**Controlling the mean nearest-neighbour distance of Ru6SiGe2 (P-6) by biaxial strain in the (0001) plane**

Calculations with PBEsol in VASP 6.6.1 serve to find the biaxial strain in the (0001) plane that brings the mean nearest-neighbour distance of Ru6SiGe2 (P-6) to 2.415 Å, to within 0.002 Å. Calculations are available only at -1, -0.5, 0, +0.5 and +1 %, so the answer must be chosen from these settings.

A first calculation at 0 % yields 2.404 Å.
It is known that stretching a crystal usually moves its atoms apart. The present value is too low, so the search moves to +1 % and obtains 2.422 Å.
From a linear estimate based on the last two runs, the target should lie near +0.61 %. The run at +0.5 %, the nearest available setting, gives 2.414 Å.
The result is within the tolerance, which ends the search after three runs.